Among 9 films with (100) faces, we want one whose ionisation energy comes to 5.795 eV, within 0.080 eV. The calculations use PBE in VASP, one candidate at a time.

Earlier calculations give us the band gap of every candidate, listed here:

| candidate | crystal structure | film | band gap (eV) |
|---|---|---|---|
| MgCd3HgTe5(100) | Imm2 | 7.0 Å | 1.247 |
| GaInP2(100) | Pmn2_1 | 6.1 Å | 1.195 |
| CuAgAs2S2(100) | Pmn2_1 | 5.8 Å | 1.090 |
| YInN2(100) | P4/nmm | 3.4 Å | 0.709 |
| In5AsP4(100) | Imm2 | 4.2 Å | 1.768 |
| ZrHfO4(100) | Pmmn | 7.2 Å | 3.592 |
| LaTaSi2O8(100) | I-4m2 | 10.4 Å | 2.909 |
| Al2O3(100) | C2/m | 5.8 Å | 4.191 |
| AlB2N3(100) | Imm2 | 5.5 Å | 2.654 |

Earlier results tell us something useful about films with (100) faces: when the band gap is larger, the ionisation energy is mostly higher as well. This guides which candidate we pick.

The first candidate is GaInP2(100), which gives 5.521 eV.

We are below the target, which points to a larger band gap. The next candidate is MgCd3HgTe5(100), with a band gap of 1.247 eV, and it gives 5.201 eV.

The value for MgCd3HgTe5(100) went the wrong way, even though its band gap suggested otherwise. So the band gap is not all that counts, and we continue. To bring the value up, we go to a crystal with a larger band gap: AlB2N3(100), at 2.654 eV. This gives 5.746 eV.

That is the crystal we wanted. The search ends here.